Searching selenium vacancies in crystals that contain selenium for a target defect formation energy

Which of 11 selenium vacancies in crystals that contain selenium has a defect formation energy of 2.3 eV, within 0.1 eV? The defect formation energy is calculated with PBE+D3(BJ) in GPAW 26.7.0 for one candidate at a time.

Earlier calculations provide the maximum shift of a host atom for all candidates. These values are collected below.

```
candidate    crystal structure                                                                                 defect  max. shift of a host atom (Å)
GaInSe2                    R3m  Se vacancy (next to 3 In), −1.6% biaxial strain in the (0001) plane, cell of 27 atoms                           0.37
Ga7InSe7S                 P3m1                                             Se vacancy (site 1 of 7), cell of 47 atoms                           0.37
TaMo3Se8                 P-6m2                                             Se vacancy (site 3 of 4), cell of 35 atoms                           0.07
NbMoSe3S                  P3m1                                             Se vacancy (site 1 of 3), cell of 23 atoms                           0.24
W4TeSe7                   P3m1                                             Se vacancy (site 5 of 7), cell of 35 atoms                           0.13
NbSe2                    P-6m2                                             Se vacancy (site 1 of 4), cell of 35 atoms                           0.52
HfSnTe2Se2                  Pm                                   Se vacancy (next to 1 Hf and 2 Sn), cell of 23 atoms                           0.82
Ga2In2TeSe3               P3m1                                             Se vacancy (site 1 of 3), cell of 31 atoms                           0.28
Ga4TeSe3                  P3m1                                             Se vacancy (site 3 of 3), cell of 31 atoms                           0.20
WMoSe2S2                  P3m1                                             Se vacancy (site 2 of 4), cell of 35 atoms                           0.09
TaWMo2Se8                 Pmm2                                             Se vacancy (site 1 of 4), cell of 23 atoms                           0.04
```

Among selenium vacancies in crystals that contain selenium, a larger maximum shift of a host atom mostly goes with a smaller value of defect formation energy, according to earlier results. The search makes use of this.

The first candidate is the Se vacancy in HfSnTe2Se2, with a defect formation energy of 1.5 eV. Too low a value calls for a smaller maximum shift of a host atom, so the Se vacancy in GaInSe2 (0.37 Å) follows. It gives 1.6 eV. The result lies below the target. The search therefore moves to the Se vacancy in WMoSe2S2, whose maximum shift of a host atom is smaller at 0.09 Å, and obtains 2.8 eV. A straight line through the last two results places the target at a maximum shift of a host atom of about 0.21 Å. Of the remaining candidates, the Se vacancy in Ga4TeSe3 comes closest with 0.20 Å, and it gives 3.1 eV. The result for the Se vacancy in Ga4TeSe3 moved away from the target, against the rule of thumb, so the maximum shift of a host atom does not account for everything. The search continues. To bring the value down, the next candidate is the Se vacancy in Ga2In2TeSe3, with a larger maximum shift of a host atom of 0.28 Å. Its result is 2.3 eV. With this result the search for a crystal matching 2.3 eV is complete.